### Screening crystals of three elements for a given Debye temperature

We now ask which of 9 crystals of three elements has a Debye temperature of 383.64 K, within 10.00 K. The Debye temperature is calculated with MACE-MPA-0 in MACE, one candidate at a time.

Earlier calculations provide the mean nearest-neighbour distance of every candidate, which we collect here.

```
candidate,structure,mean nearest-neighbour distance (Å)
Ni12PdPt2,C2/m,2.493
Ta5NbN3,Cm,2.159
SnPb3Te4,Pm-3m,3.263
Ge4SnPb,P2_1,2.556
Ga5P4N,R3m,2.256
CsAsO2,P6_3/mmc,2.456
MgZn2O3,P6_3mc,1.997
MoSiC2,R3m,1.928
LiGa2Cd,P2/m,2.827
```

To choose among the candidates, we use a trend seen in earlier results for crystals of three elements: those with a larger mean nearest-neighbour distance mostly show a lower Debye temperature. For MgZn2O3, the first crystal we calculate, the Debye temperature is 441.53 K. That lies above the target, so we look for a larger mean nearest-neighbour distance. The choice is Ta5NbN3, whose mean nearest-neighbour distance is 2.159 Å, and the result is 380.80 K. The result lies within the tolerance, which makes this the crystal sought. No further candidates need to be checked.